## Finding a target density among crystals of two elements

Among 9 crystals of two elements, one with a density of 11.1 g/cm³ ± 0.2 g/cm³ is to be found. PBEsol calculations in VASP are made for one candidate at a time.

Already available for all candidates is the mean atomic mass, as listed below.

```
candidate     structure  mean atomic mass (u)
PtBi          NiAs type                   202
MgSn               R-3m                    72
CrPb2            P6_422                   155
CuSe3            P4/mmm                    75
MgCu2          I4_1/amd                    50
Ga2Pd      antifluorite                    82
SiO2             P6_522                    20
Cu3S2              P4mm                    51
ZrNb3              Cmmm                    92
```

The candidates were chosen with the help of a trend seen in earlier results for crystals of two elements: where the mean atomic mass is higher, the density is mostly higher as well. First, Cu3S2 is tried, giving 5.8 g/cm³. With the result below the target, CrPb2 is calculated next, as its mean atomic mass of 155 u is higher. This yields 10.5 g/cm³. The value lies below the target, and a candidate with a higher mean atomic mass is taken: PtBi (202 u), which gives 14.8 g/cm³. Search outcome: no match. According to the guiding rule and the values computed so far, the wanted crystal should have a mean atomic mass in the range 155 u to 202 u. No candidate left untested falls within this range. The closest value, 10.5 g/cm³, was given by CrPb2.